We search for the share of Sn replaced by Ge that brings the mean nearest-neighbour distance of Sn2Te (P2_1/m) to 2.88 Å ± 0.01 Å. All runs use rVV10 in VASP 6.6.1. The available settings are 0, 37.5, 50, 87.5 and 100 %. No other settings can be run.

The first run, at 87.5 %, gives 2.61 Å.
This lies below the target. A second setting, 37.5 %, is tried to find the direction. The result is 2.75 Å.
The step helped but was not enough. A run further on, at 0 %, gives 2.88 Å.
This is within the tolerance, so the search ends.